Which of 11 crystals that contain molybdenum has a Young's modulus of 499.7 GPa, within 10.0 GPa? Candidates are calculated one after another with PET-OMAD-S in UPET. The formation energy of each candidate is known from earlier calculations and is listed below.

<table>
<tr><th>candidate</th><th>formation energy (eV/atom)</th></tr>
<tr><td>Nb2Mo (Fmmm)</td><td>−0.04</td></tr>
<tr><td>NbWMo2 (F-43m)</td><td>−0.06</td></tr>
<tr><td>AgMo3 (P4/mmm)</td><td>0.40</td></tr>
<tr><td>Ta3Mo3C4N2 (P2)</td><td>−0.59</td></tr>
<tr><td>TaWMo2Si8 (I-4m2)</td><td>−0.53</td></tr>
<tr><td>Ru6WMo (P-6m2)</td><td>−0.08</td></tr>
<tr><td>TaMoSi (Fmmm)</td><td>−0.48</td></tr>
<tr><td>Nb2MoSi4Ge2 (Cm)</td><td>−0.48</td></tr>
<tr><td>Al2Mo (CdI2 type)</td><td>−0.15</td></tr>
<tr><td>WMo3Si8 (Immm)</td><td>−0.56</td></tr>
<tr><td>TiMoN2 (P-3m1)</td><td>−1.16</td></tr>
</table>

Among crystals that contain molybdenum, a higher formation energy has mostly been found together with a lower Young's modulus in earlier calculations, and the search is guided accordingly. First, TaMoSi is calculated. Its Young's modulus is 270.5 GPa. The result is too low. Ta3Mo3C4N2, whose formation energy is lower at −0.59 eV/atom, follows and gives 502.5 GPa. This matches 499.7 GPa within the tolerance, so the search is concluded with this crystal.